Among 13 crystals of three elements, a crystal with a density of states near the Fermi level of 0.359 states/eV per atom (tolerance 0.020 states/eV per atom) is sought. Candidates are calculated one after the other with LAK using VASP. Prior to these calculations, all structures were relaxed using rev-vdW-DF2. The following table gives the mean atomic mass, already known, for every candidate.

\begin{tabular}{lr}
\hline
candidate & mean atomic mass (u) \\
\hline
AlBAs2 (C2/m) & 46.91 \\
TiSn2Se6 (C2/m) & 84.35 \\
B2AsN (P-3m1) & 27.64 \\
BSbN2 (Pmmn) & 40.15 \\
Si3SnC2 (P3m1) & 37.83 \\
WAsF (P-6m2) & 92.59 \\
CuPbO2 (P4/nmm) & 75.69 \\
B2SbN (P-3m1) & 39.35 \\
VPtS4 (P2/m) & 62.38 \\
CrFeBr4 (Cm) & 71.24 \\
Si4GeC3 (P3m1) & 27.63 \\
TaFeTe4 (P2/m) & 124.53 \\
Ga2TeSe2 (R3m) & 85.00 \\
\hline
\end{tabular}

Earlier results for crystals of three elements show that a higher mean atomic mass mostly goes with a higher density of states near the Fermi level. This is used to guide the choice of candidates.

The first candidate is B2SbN, and its density of states near the Fermi level comes out as 0.246 states/eV per atom.

As the value lies below the target, VPtS4 is selected, having a higher mean atomic mass of 62.38 u. It gives 0.364 states/eV per atom.

The search is ended here, since this crystal is the one sought. It was found after two runs.